Matching a required band gap among crystals that contain tellurium

Among 10 crystals that contain tellurium, which one reaches a band gap of 2.054 eV within 0.080 eV? HSE06 calculations in the unnamed plane-wave code test one candidate at a time.

The mean atomic mass of the candidates, known in advance, is listed below.

| candidate | structure | mean atomic mass (u) |
|---|---|---|
| BeCu3Te4 | P-43m | 88.8 |
| Ga2Cu2Te3S | C2 | 85.2 |
| Zn2HgTe3 | I2_12_12_1 | 119.0 |
| In4Cu4Te3SeS4 | P1 | 81.5 |
| Mg4TeSe3 | Pm-3m | 57.7 |
| Al2Cu2Te3S | C2 | 74.5 |
| BeCd4Te4Se | R3m | 104.8 |
| Mn2GaAgTe4 | I-42m | 99.7 |
| CdCuAgSiTe4 | I-4 | 102.8 |
| Pt4GeTe5 | R-3m | 149.1 |

Among crystals that contain tellurium, a higher mean atomic mass has mostly gone with a smaller band gap in earlier results, and the search uses this as a guide.

First comes BeCu3Te4. Its band gap is 0.000 eV.

Too low, so the search moves to a lower mean atomic mass. The choice is Mg4TeSe3, with 57.7 u, which gives 2.012 eV.

The result lies within the tolerance, so this crystal is the one sought. The search took two runs.